Using PET-OMAD-S in UPET, the longitudinal speed of sound is calculated for one candidate after another, in order to find which of 10 crystals that contain phosphorus reaches 8.786 km/s within 0.200 km/s.

Earlier calculations provide the mean nearest-neighbour distance for every candidate, as shown below.

| candidate | structure | mean nearest-neighbour distance (Å) |
|---|---|---|
| B4AsP3 | Cm | 1.9657 |
| Ta3Nb3PN5 | C2 | 2.2034 |
| AlGa3Sb3P | Pm | 2.5087 |
| Al3PN2 | P3m1 | 1.9697 |
| In4As2PN | Pm | 2.3833 |
| SrCd2P2 | P-3m1 | 2.7088 |
| Ca2AsP5 | Cm | 2.3924 |
| Na2InAgP2 | P-4m2 | 2.7595 |
| Ga6Sb3AsP2 | Pmm2 | 2.4914 |
| MgGeP2 | I-42d | 2.3812 |

Among crystals that contain phosphorus, the longitudinal speed of sound has in earlier results mostly fallen as the mean nearest-neighbour distance rises, and the search is guided accordingly. Starting with Ta3Nb3PN5, the calculated longitudinal speed of sound is 6.812 km/s. The value is too low. Taking B4AsP3 next, whose mean nearest-neighbour distance is 1.9657 Å and thus smaller, gives 9.407 km/s. A straight line through the last two results puts the target at a mean nearest-neighbour distance of about 2.0226 Å. Of the crystals left, Al3PN2 comes nearest, with 1.9697 Å. It gives 8.832 km/s. This crystal therefore satisfies the condition, and the search ends after three runs.